The task is to find the strain along a shortest lattice vector under uniaxial stress at which Sn2SeS3 (single layer) has a mean nearest-neighbour distance of 2.5530 Å, to within 0.0020 Å. Calculations with LDA, run in CP2K, are used for this. The admissible settings are 0, +1.5, +3 and +6 %, and no values between them are computed.

Starting at +1.5 %, the calculation gives 2.5617 Å. The target is lower than this. A second run, at 0 %, is needed to see in which direction to proceed, and it gives 2.5666 Å. The last two results, joined by a straight line, meet the target at about +4.2 %. At +3 %, the available setting closest to this, the result is 2.5520 Å. This is within the tolerance, so the search ends.